## Al5InSb6 (Pm): setting the lattice parameter c by means of share of Sb replaced by As

The question addressed here is which share of Sb replaced by As gives Al5InSb6 (Pm) a lattice parameter c of 10.15 Å, with a tolerance of 0.04 Å. The answer is obtained from PET-MAD-S 1.6 calculations in UPET 0.3.1. The set of admissible settings is restricted to 0, 16.7, 66.7, 83.3 and 100 %.

Starting at 66.7 %, the value obtained is 10.27 Å. Being above the target, this result calls for a second run to show the direction of change. At 83.3 %, the value is 10.12 Å.

This result is within the tolerance, and the search ends after two runs. By interpolation between the runs, exactly 10.15 Å corresponds to a setting of approximately 80.0 %.